**Biaxial strain in the (001) plane as a control on the volume per atom of ZrNbPb2O6 (P4/mmm)**

I now ask what biaxial strain in the (001) plane brings the volume per atom of ZrNbPb2O6 (P4/mmm) to 14.30 Å³, allowing a tolerance of 0.04 Å³. To find out, I carried out a series of SevenNet-0 calculations in SevenNet. Calculations are available only at the following settings: -1, 0, +1 and +2 %.

The first run, at 0 %, gives 14.41 Å³. It is known that stretching a crystal usually gives it more volume. With the current value too high, this points me towards -1 %, where the result is 14.21 Å³. The search ends without a setting that satisfies the tolerance. I find the target of 14.30 Å³ enclosed by the results of the neighbouring settings -1 % and 0 %, yet both miss it by too much. The closest result is 14.21 Å³, for -1 %. Interpolating linearly between the two, I estimate that the target would be reached at about -0.5 %.